At which pressure does the band gap of Si (diamond) come to 0.43 eV, within a tolerance of 0.01 eV? Calculations with PBEsol, carried out in VASP, are used to answer this. Runs were possible at 0, 1.5, 3, 4.5 and 6 GPa only, and the discussion below is confined to these settings.

A first run is made at 3 GPa, yielding 0.41 eV. The result is too low. Since one run alone does not indicate the direction in which to proceed, a further calculation follows at 4.5 GPa, which yields 0.39 eV. From the last two runs, a linear estimate gives about 1.5 GPa. Of the available settings, 1.5 GPa lies closest, and it yields 0.44 eV. This is sufficiently close to the target value of 0.43 eV, and the search ends here.

The runs described above are collected in the table below, in the order in which they were carried out.

```
pressure (GPa)  band gap (eV)
3                        0.41
4.5                      0.39
1.5                      0.44
```